Using r2SCAN in GPAW, I searched for the pressure that brings the mean nearest-neighbour distance of TiNiSn (half-Heusler) to 2.5425 Å, within 0.0020 Å. Runs can be done at 0, 2.5, 5 and 7.5 GPa and at no other setting.

At 0 GPa, the first run gave 2.5563 Å. The value so far is too high. Since pressure usually brings the atoms closer together, I moved to 2.5 GPa, which gave 2.5415 Å. Since this lies within the tolerance, no further runs were needed. The search took two runs in total.